Finding the pressure that gives Na2GeO3 (Cmc2_1) a chosen lattice parameter c

The lattice parameter c of Na2GeO3 (Cmc2_1) is to be brought to 4.81 Å, within 0.02 Å, by a suitable choice of pressure. The calculations use LDA in CP2K 2026.2. Calculations can be run only at the settings 0, 5, 10 and 15 GPa, so the answer has to be taken from among these values.

The first run, at 10 GPa, gives 4.52 Å. Here the value is too low, and pressure usually shortens the lattice parameters. This points to 5 GPa as the next setting, which yields 4.65 Å. A linear estimate from the last two results places the target near -1.2 GPa, so the next run is at 0 GPa, the closest setting. It gives 4.82 Å. This is within the tolerance of the target, so the search ends after three runs.